# Strain along [111] under uniaxial stress as a control on the volume per atom of Sr2LiReO6 (Fm-3m)

For Sr2LiReO6 (Fm-3m), the question is which strain along [111] under uniaxial stress yields a volume per atom of 11.97 Å³ within 0.01 Å³. Calculations with PBEsol, carried out in the unnamed code, provide the answer. Calculations are available only at the following settings: 0, +1, +2 and +3 %.

The first run, at 0 %, gives 11.90 Å³. The current value is too low, and the physics offers a clear guide here: stretching a crystal usually gives it more volume. Following this, the search turns to +1 %, where the value is 11.97 Å³. With the result now inside the tolerance, the search ends. It required two runs in all.